Target: a volume per atom of 11.404 Å³ for ZrHfTiN3 (Imm2), within 0.020 Å³. The setting varied is biaxial strain in the (001) plane, and each run is carried out with PET-MAD-S 1.6 in UPET. Only the settings -1.5, -0.75, 0, +0.75 and +1.5 % are available for runs in this workflow.

We start at -0.75 %, which gives 11.074 Å³.

Because stretching a crystal usually gives it more volume and the current value is too low, the workflow selects 0 % as the next setting. It returns 11.183 Å³.

Drawing a straight line through the two most recent points suggests about +1.52 %. The closest setting that can be used is +1.5 %, yielding 11.406 Å³.

This lies within the tolerance, so the search ends.

Each run discussed in this section appears in the table below, listed in the order in which it was made.

| strain (%) | volume per atom (Å³) |
|---|---|
| -0.75 | 11.074 |
| 0 | 11.183 |
| 1.5 | 11.406 |